For Ti4Co7Si3Ge3 (R3m), we look for the pressure giving a volume per atom of 12.31 Å³, accepting results within 0.02 Å³. The calculations use r2SCAN in VASP. Runs are possible at 0, 2, 4 and 8 GPa and at no other setting.

We start at 0 GPa, which gives 12.48 Å³.

At this point the result is too high. It is known that pressure lowers the volume per atom, so the search moves to 4 GPa, obtaining 12.24 Å³.

A straight line through the last two runs reaches the target at about 2.8 GPa. The nearest available setting is 2 GPa, which gives 12.36 Å³.

No setting meets the tolerance. The target of 12.31 Å³ lies between the results for the neighbouring settings 2 GPa and 4 GPa, but neither is close enough. The nearer is 2 GPa, at 12.36 Å³. A straight line between the two results reaches the target at about 2.8 GPa.

For reference, the runs are tabulated below in the sequence in which they were made.

```
pressure (GPa)  volume per atom (Å³)
0                              12.48
4                              12.24
2                              12.36
```